Calculations with PET-OMAD-S, performed in UPET, are used to locate the strain along [100] under uniaxial stress at which TaP (I4_1md) has a volume per atom of 15.409 Å³, within 0.006 Å³. Calculations are available only at the following settings: -2.4, -1.6, -0.8 and 0 %.

The search begins at -1.6 %, where the result is 15.375 Å³.

It is well established that stretching a crystal usually gives it more volume. As the current result was too low, the setting -0.8 % was the sensible next choice, and it returned 15.412 Å³. That is close enough to the target of 15.409 Å³, so the search stops after two runs.